Locating a specified substitution energy among phosphorus-doped crystals

The search covers 12 phosphorus-doped crystals and stops at one whose substitution energy is -4.61 eV, within 0.20 eV. Calculations use PBEsol in VASP, one candidate per run. Values of the change in volume per atom, known from earlier calculations, are available for every candidate:

```
candidate  crystal structure                                                               defect  change in volume (%)
Mg2ZnO3               I4/mmm                                            P-doped, cell of 30 atoms                  6.03
InAgO2                  R-3m                                            P-doped, cell of 28 atoms                  3.78
TiSiC2                  P3m1  P-doped, −1.5% biaxial strain in the (0001) plane, cell of 32 atoms                  2.09
TiNbC2                  R-3m                                            P-doped, cell of 28 atoms                  3.27
Ca4BiAs                 I4mm                                            P-doped, cell of 30 atoms                 -0.56
Ge2SnSe2S               P3m1                                            P-doped, cell of 24 atoms                 -1.47
Na3SbO4                P-43n                                            P-doped, cell of 32 atoms                 -3.20
Ta2W3CN4               P-6m2                                            P-doped, cell of 40 atoms                  1.94
Zr3TiN4               P4/mmm                                            P-doped, cell of 32 atoms                  3.49
FeSb                    Cmcm                                            P-doped, cell of 32 atoms                 -1.91
RuO2                P4_2/mnm                                            P-doped, cell of 24 atoms                  4.32
Si3Ge2                    Cm                                            P-doped, cell of 30 atoms                 -0.72
```

Among phosphorus-doped crystals, a larger change in volume per atom mostly goes with a higher substitution energy, according to earlier results. This guides the choice of candidates.

1. For P-doped FeSb, the first candidate, the result is -0.41 eV.
2. With the value too high, P-doped Na3SbO4 follows, with a smaller change in volume per atom of -3.20 %. It yields -4.66 eV.

That is within the tolerance, which ends the search with this crystal.